# Finding a given minimum direct gap within crystals of four elements

Which of 14 crystals of four elements has a minimum direct gap of 0.85 eV, within 0.10 eV? The minimum direct gap is calculated with PBEsol in SIESTA 5.4.2, one candidate at a time. The table lists the formation energy for each candidate, taken from earlier calculations.

```
candidate     structure  formation energy (eV/atom)
AlAsN2O              Cc                     −0.8180
NaAsPI             P4mm                     −0.2557
HfSiGeN4     I2_12_12_1                     −1.0901
LiAlSn2O6            R3                     −2.0553
LuYSi2O7             C2                     −3.3038
Ga4SbAs2P3           Cm                     −0.1318
Mg2GaCuSe4        I-42m                     −0.7944
ZnIn4CdSe8           C2                     −0.5625
MgZrAl2O6        P4/mmm                     −2.8497
Ga2CuAgO4         P-6m2                     −1.3582
MgZnCdO3           Imm2                     −1.7278
Cd2SiSnP4           I-4                     −0.1437
Ge4PbTe2Se3         R3m                     −0.2564
Cs2InCuCl6        P-3m1                     −1.5731
```

Earlier results for crystals of four elements show that a higher formation energy mostly goes with a smaller minimum direct gap. This guides the choice. For Mg2GaCuSe4, the first candidate, the minimum direct gap comes out as 0.98 eV. Since the result lies above the target, ZnIn4CdSe8 comes next, with a higher formation energy of −0.5625 eV/atom. Its value is 0.85 eV. This is the crystal the search was looking for.